**Finding the biaxial strain in the (001) plane that gives ZrAlB4 (Pmmm) its target density**

This memo tracks a search: for ZrAlB4 (Pmmm), what biaxial strain in the (001) plane brings the density to 4.729 g/cm³ within 0.010 g/cm³? Each run uses PBE in VASP. We can run the calculations at -1, 0, +1 and +2 % and at no other settings.

Our first run is at +2 %. It comes out at 4.582 g/cm³. So far the result is too low. We know that stretching a crystal usually lowers its density, so that points to +1 % as the next setting. It gives 4.655 g/cm³. From the last two runs, a linear estimate lands at about 0.0 %. The closest setting we can use is 0 %. Result: 4.729 g/cm³. Close enough to the target of 4.729 g/cm³, so we are done after three runs.